The aim is to find which of 11 crystals that contain iron has a band gap of 1.56 eV, within 0.10 eV. The band gap is calculated for one candidate at a time with HSEsol in VASP. The crystal structures had been relaxed with r2SCAN before these calculations.

The table lists the mean atomic mass of the candidates, which is already available.

```
candidate         structure  mean atomic mass (u)
FeP2                   Pnnm                  39.3
FeSb2S4                Pnma                  61.1
Fe2TeS6            P4_2/mnm                  48.0
Fe2TeSe6           P4_2/mnm                  79.2
FeTeSe               Pmn2_1                  87.5
Fe2TeO6            P4_2/mnm                  37.3
SrSc2FeO6               R-3                  32.9
ZrTiFe2Pb2Bi2O12         C2                  63.8
ZrFePbBiO6             Imm2                  65.9
FeSe2                  Pnnm                  71.3
BaFe2P2O8               P-1                  33.8
```

Earlier results for crystals that contain iron show that those with a higher mean atomic mass mostly have a smaller band gap. This was used to guide the choice. The first calculation is for Fe2TeSe6 and gives 0.00 eV. The value is under the target. Next is Fe2TeS6, whose mean atomic mass is lower, at 48.0 u. The result is 0.00 eV. The result is too low, so a crystal with a lower mean atomic mass is chosen next: SrSc2FeO6, with 32.9 u. It gives 2.89 eV. A straight line through the last two results puts the target at a mean atomic mass of about 39.8 u. Of the crystals left, FeP2 comes nearest, at 39.3 u, and gives 1.62 eV. The result matches the target of 1.56 eV, so this is the crystal sought. The search took four runs.